## Picking out a crystal with the right Fermi velocity from crystals of space group P4/nmm

Among 11 crystals of space group P4/nmm, we look for one whose Fermi velocity comes to 3.61 ×10⁵ m/s, allowing 0.10 ×10⁵ m/s either way. We calculate the Fermi velocity with WC in FLEUR MaX-R8.1, one crystal at a time. These calculations did not relax the structures themselves. The structures had already been relaxed with PBEsol.

The table below lists the mean atomic mass of each candidate, which is already known:

| candidate | mean atomic mass (u) |
|---|---|
| InBi | 161.90 |
| CoCu | 61.24 |
| TiCu | 55.71 |
| TiCd | 80.14 |
| ZrAg | 99.55 |
| TiAg | 77.87 |
| NiCu | 61.12 |
| CoRu | 80.00 |
| AlAg | 67.43 |
| FeNi | 57.27 |
| FeCo | 57.39 |

Among crystals of space group P4/nmm, a higher mean atomic mass mostly goes together with a higher Fermi velocity, as earlier results show. This gives us a useful hint for choosing the next candidate.

The first candidate is FeNi. Its Fermi velocity comes out as 2.98 ×10⁵ m/s.

Since the value is too low, a crystal with a higher mean atomic mass is chosen next. This is AlAg, with 67.43 u, and it gives 8.87 ×10⁵ m/s.

If we draw a straight line through the last two results, it reaches the target at a mean atomic mass of roughly 58.36 u. The closest remaining candidate is FeCo (57.39 u), which gives 3.64 ×10⁵ m/s.

This time the result is 3.64 ×10⁵ m/s for FeCo, and that meets the target. In total we needed three runs.